Among 12 films with (11-20) faces, I looked for one with an ionisation energy of 5.612 eV (within 0.040 eV), calculating the candidates one after another with r2SCAN+D4 in the unnamed code. The crystal structures were relaxed beforehand with r2SCAN. Earlier calculations already give the band gap for every candidate, as listed here:

| candidate | crystal structure | film | band gap (eV) |
|---|---|---|---|
| GaInAs2(11-20) | R3m | 6.2 Å | 0.6 |
| CaSb2O6(11-20) | P-31m | 8.0 Å | 2.4 |
| ZnSe(11-20) | wurtzite | 8.1 Å | 2.7 |
| Al2In2P3N(11-20) | P3m1 | 3.8 Å | 2.4 |
| Be4CdSe2S3(11-20) | R3m | 7.2 Å | 3.2 |
| ZnHgTeSe(11-20) | P3m1 | 6.4 Å | 1.8 |
| MgZnSe2(11-20) | P3m1 | 6.2 Å | 3.1 |
| Zn2BeSe2S(11-20) | P3m1 | 5.7 Å | 2.6 |
| Cd3SeS2(11-20) | P-3m1 | 7.7 Å | 0.6 |
| MgS2(11-20) | R-3m | 10.0 Å | 1.4 |
| GaInBiAs(11-20) | R3m | 6.6 Å | 0.4 |
| HgZnTe2(11-20) | R3m | 11.1 Å | 1.2 |

In earlier results for films with (11-20) faces, those with a larger band gap have mostly had a higher ionisation energy as well, and this guides the choice here.

1. For the first candidate, Al2In2P3N(11-20), the calculated ionisation energy is 5.799 eV.
2. The result is too high, so a crystal whose band gap is smaller comes next. That is ZnHgTeSe(11-20) (1.8 eV), which gives 5.618 eV.

This is the one we were after, which ends the search after two runs.